We look among 10 crystals of space group R-3m that contain carbon for a c-axis phonon-limited resistivity at 300 K of 30.76 μΩ cm, within 1.00 μΩ cm. The c-axis phonon-limited resistivity at 300 K is computed for a single candidate at a time, using PBEsol in the unnamed code. Earlier calculations give the Fermi velocity of each candidate. The table lists them.

| candidate | mean Fermi velocity (×10⁵ m/s) |
|---|---|
| Ti2GaC | 4.28 |
| Zr2C | 3.95 |
| TiTaC2 | 6.82 |
| Ti2CO | 4.90 |
| Ti2AsC | 2.98 |
| NbVC2 | 4.87 |
| NbAlC2 | 6.79 |
| Ti2AlC | 4.01 |
| Ti2CN | 6.14 |
| HfNbC2 | 6.47 |

For crystals of space group R-3m that contain carbon, earlier results point one way. When the Fermi velocity is higher, the c-axis phonon-limited resistivity at 300 K is mostly lower. That helps decide which candidate to try.

The first candidate is Zr2C. Its c-axis phonon-limited resistivity at 300 K comes out at 36.58 μΩ cm. The result is above the target. We turn to a crystal with a higher Fermi velocity: Ti2AlC, at 4.01 ×10⁵ m/s. Its result is 48.64 μΩ cm. Ti2AlC breaks the rule of thumb. Its result is further from the target. Other things besides the Fermi velocity matter. The search continues. To bring the value down, we need a higher Fermi velocity. NbVC2 has 4.87 ×10⁵ m/s and gives 32.86 μΩ cm. A straight line through the last two results puts the target at a Fermi velocity of about 4.98 ×10⁵ m/s. Of the crystals left, Ti2CO comes closest, at 4.90 ×10⁵ m/s. It gives 30.07 μΩ cm. That is close enough to 30.76 μΩ cm. The search among the crystals ends here.